We looked for the biaxial strain in the (0001) plane at which the volume per atom of BAs (P6_3/mmc) comes to 17.93 Å³, give or take 0.10 Å³. All runs were done with r2SCAN+rVV10 in VASP. Keep in mind that results exist only at -3, -1.5, 0, +1.5 and +3 %.

The first run, at 0 %, gives 18.45 Å³. So far the result is too high. We know that stretching a crystal usually gives it more volume, so the search moves to -3 %. That run gives 17.28 Å³. Drawing a straight line through the last two results puts the target near -1.3 %. The nearest setting we can use is -1.5 %, with a result of 17.88 Å³. This is close enough to the target of 17.93 Å³, and the search ends after three runs.

Below is every run from this entry, sorted by when it was made.

<table>
<tr><th>strain (%)</th><th>volume per atom (Å³)</th></tr>
<tr><td>0</td><td>18.45</td></tr>
<tr><td>-3</td><td>17.28</td></tr>
<tr><td>-1.5</td><td>17.88</td></tr>
</table>